Using PBEsol in the unnamed plane-wave code, we calculate the phonon-limited resistivity at 300 K of 14 crystals that contain aluminium in sequence until one reaches 9.83 μΩ cm within 2.00 μΩ cm. For each candidate, the Drude plasma energy is known from earlier calculations and is listed below.

```
candidate            Drude plasma energy (eV)
Al5Ag (P2/m)                             8.85
AlAg5 (P-62m)                            7.53
Zr2TiAl (P4/mmm)                         4.82
Nb2AlN (R-3m)                            3.41
Al3PtRhRu (P4mm)                         4.31
Al3AuRu2 (P4/mmm)                        5.18
Li2ZnAl (F-43m)                          7.14
LaAl2Ge2 (P-3m1)                         4.40
BaAl3Cu (I4mm)                           4.91
ScAl2 (cubic Laves)                      3.98
Al4Ag (I4/mmm)                           9.10
TiAl2Co (P4/mmm)                         4.44
ScAl3 (Cu3Au type)                       5.75
Li3Al2 (R-3m)                            5.32
```

The choice of the next candidate follows a trend seen in earlier results for crystals that contain aluminium: a higher Drude plasma energy mostly accompanies a lower phonon-limited resistivity at 300 K.

For LaAl2Ge2, the first candidate, the phonon-limited resistivity at 300 K comes out as 21.72 μΩ cm. The result exceeds the target. We turn to Li3Al2, whose Drude plasma energy is higher at 5.32 eV, and obtain 9.93 μΩ cm. After two runs, this crystal is identified as the one sought.